# Adjustment of biaxial strain in the (001) plane to reach a target volume per atom in TaNb2VN4 (Pmm2)

To establish the biaxial strain in the (001) plane that gives TaNb2VN4 (Pmm2) a volume per atom of 10.48 Å³, within 0.02 Å³, a series of r2SCAN calculations is run in VASP 6.6.1. Calculations are available only at 0, +1, +2 and +3 %.

The search begins at 0 %, where the result is 10.32 Å³. So far the result is too low. It is known that stretching a crystal usually gives it more volume. The search therefore moves to +1 %, and the result there is 10.47 Å³. This lies within the tolerance, and no further runs are required.